This study identifies, by calculation, the share of In replaced by Al required for the lattice parameter a of In4Sb3As (P-43m) to equal 6.417 Å within 0.020 Å. All runs use PBEsol as implemented in the unnamed code. No settings other than 0, 25, 50, 75 and 100 % were included in the calculations.

The first calculation, at 100 %, gives 6.036 Å. With the extreme setting yielding an insufficient value in the first run, the remaining candidates all lie on a single side. The subsequent calculation at 75 % returns 6.125 Å. The direction of the last step was correct but its size too small. Continuing to 50 % gives 6.217 Å. The last step moved in the right direction but not far enough, so the next run is at 0 %, further along. It gives 6.414 Å. The target is reproduced within the tolerance, and the search terminates at this point.